# A target band gap among crystals that contain tellurium

The task is to find, among 12 crystals that contain tellurium, one with a band gap of 3.400 eV, give or take 0.100 eV. Each candidate is calculated in turn with HSE06 in VASP. Before these calculations, the structures had already been relaxed with PBEsol. Before any calculation, the mean atomic mass of every candidate is at hand:

```
candidate            mean atomic mass (u)
Li3TaTe2Se2 (Cmm2)                  76.86
V2Te2O9 (Fdd2)                      38.54
CaY2Te2Se2 (P2/m)                   90.15
Ge4PbTe3Se2 (Cm)                   103.85
Sb2Te2Se (C2/m)                    115.54
NbTe (NiAs type)                   110.25
La2PTe (P4/mmm)                    109.10
CdTe (rock salt)                   120.00
Cd2TeSe (R-3m)                     107.85
In3AgSb2Te2 (P-4m2)                118.88
KNaGa2Te4 (I422)                    88.99
MgCdTe2 (R3m)                       97.98
```

For crystals that contain tellurium, the mean atomic mass and the band gap tend to move in opposite directions. Earlier results show that a higher mean atomic mass mostly means a smaller band gap. The search follows that hint. The first calculation is for NbTe. It yields 0.000 eV. That is too low, so the next candidate should have a lower mean atomic mass. The choice is Li3TaTe2Se2, whose mean atomic mass is 76.86 u. It gives 2.771 eV. This is below the target. A candidate with a lower mean atomic mass should help, and V2Te2O9 has one, at 38.54 u. Its result is 3.362 eV. It lies within the tolerance, so this is the crystal that was sought. The search took three runs.